The question is at which pressure the band gap of Sr2ZrHfO6 (Pmm2) reaches 6.150 eV, within 0.005 eV. I answer it with PBE0@PBE calculations in GPAW 26.7.0. Before these calculations, all structures had been relaxed with PBEsol. My runs are limited to 0, 3, 6, 9 and 12 GPa.

My first setting was 9 GPa, which gives 6.202 eV. The value is above the target. With only one point I cannot tell which way to move, so I ran a second calculation at 12 GPa, which gives 6.227 eV.

A straight line through the last two runs reaches the target at about 2.8 GPa. The nearest available setting is 3 GPa, which gives 6.151 eV. That meets the target within tolerance. I ended the search after three runs.